We search 10 crystals that contain chromium for a maximum atomic spin moment of 3.66 μB, with a tolerance of 0.05 μB, calculating one candidate at a time with PBEsol+U in VASP 6.6.1. From previous calculations we already know the mean nearest-neighbour distance of each candidate. These values are collected in the following table.

```
candidate,structure,mean nearest-neighbour distance (Å)
CaY2CrO6,R-3,2.0284
NaCrSe2,R-3m,2.6684
MgCr4CdSe8,F-43m,2.5591
MgCr2Se4,spinel,2.5528
LiCrAsI,P3m1,2.6862
Cr2CdSe4,spinel,2.5634
LiCrAsCl,P3m1,2.5823
CaLa2CrO6,R-3,2.0488
CrPbO3,cubic perovskite,2.0838
LiCrAsBr,P3m1,2.6204
```

Earlier results for crystals that contain chromium show that those with a larger mean nearest-neighbour distance mostly have a larger maximum atomic spin moment, and we use this to guide the choice.

The first candidate is NaCrSe2, whose maximum atomic spin moment comes out at 3.42 μB.

The result is below the target, so we move to a crystal with a larger mean nearest-neighbour distance. We choose LiCrAsI (2.6862 Å), which gives 3.71 μB.

This is the crystal we were looking for, so the search stops here.